The task is to identify which of 10 crystals of space group P-3m1 that contain germanium has a maximum zone-centre phonon frequency without LO shift of 489.74 cm⁻¹, within 20.00 cm⁻¹. The maximum zone-centre phonon frequency without LO shift is calculated with PBEsol in the unnamed code, one candidate at a time. For each candidate, the mean nearest-neighbour distance is available from earlier calculations. The values are as follows.

| candidate | mean nearest-neighbour distance (Å) |
|---|---|
| Fe2Co3Ge | 2.4208 |
| Sr2CrGeO6 | 2.0707 |
| CuAgGe2 | 2.5062 |
| Si5Ge | 2.3606 |
| Sr2ReGeO6 | 2.0851 |
| LaAl2Ge2 | 2.6624 |
| Mg2GeO4 | 1.8550 |
| Hf2GeN4 | 1.9218 |
| AlCo2Ge2 | 2.3721 |
| Sr2VGeO6 | 2.0754 |

Earlier results for crystals of space group P-3m1 that contain germanium show that those with a larger mean nearest-neighbour distance mostly have a lower maximum zone-centre phonon frequency without LO shift. This guides the choice of candidates. The search begins with Sr2VGeO6, which gives 664.50 cm⁻¹. This is too high, so a crystal with a larger mean nearest-neighbour distance is taken next. The choice is Si5Ge, with a mean nearest-neighbour distance of 2.3606 Å, and it gives 495.27 cm⁻¹. This crystal therefore meets the target of 489.74 cm⁻¹, and the search concludes after two runs.